The task is to find which of 8 crystals of space group P31m that contain carbon has a lattice parameter c of 5.773 Å, to within 0.030 Å. The lattice parameter c is calculated for one candidate at a time with PBE in CP2K.

For guidance, the mean atomic mass of each candidate, already known, is tabulated below.

```
candidate,mean atomic mass (u)
Zr3HfNb2C3N3,60
Si5SnC6,28
TiSi5C6,22
Zr3Hf2NbC3N3,67
TaSi5C6,33
Si5GeC6,24
Si2GePb3C6,69
SiGe2Pb3C6,72
```

Past results for crystals of space group P31m that contain carbon suggest that a higher mean atomic mass mostly means a larger lattice parameter c, and this is used to guide the search. The first calculation, for Si5GeC6, yields 5.123 Å. Next comes SiGe2Pb3C6, chosen for its higher mean atomic mass of 72 u because the last result was too low, and it yields 5.799 Å. The result lies within tolerance of the target of 5.773 Å, so the search closes with this crystal.